**LaLuTa2O8 (C2): biaxial strain in the (100) plane required for a given effective electron mass**

The aim was to find the biaxial strain in the (100) plane at which the effective electron mass of LaLuTa2O8 (C2) reached 1.25 mₑ, within 0.01 mₑ. This was determined by calculations with PBE in CP2K 2026.2. The geometries used here came from an earlier relaxation with PBEsol. Calculations could be carried out only at -3.6, -2.4, -1.2 and 0 %.

The first run, at 0 %, gave 1.39 mₑ. At the outermost setting, the first run had returned a value above the target. The search continued on the one remaining side with −1.2 %, which gave 1.37 mₑ. Since the previous step had not gone far enough, the next run went on to −3.6 %. It gave 1.25 mₑ. With this value inside the tolerance, the search was complete after three runs.